### SiSn3O8 (Immm): choice of biaxial strain in the (001) plane for a target minimum direct gap

Question: which biaxial strain in the (001) plane brings the minimum direct gap of SiSn3O8 (Immm) to 1.78 eV, within 0.02 eV? Method: rSCAN in VASP 6.6.1. The geometries used here come from an earlier relaxation with PBEsol. Only 0, +0.75, +1.5 and +2.25 % can be used as settings.

Starting at 0 % gives a value of 2.08 eV.

The search began at the end of the range. That first value was too high. So the remaining settings all lie on one side. Next comes +1.5 %, which gives 1.79 eV. This is within the tolerance of the target. The search ends.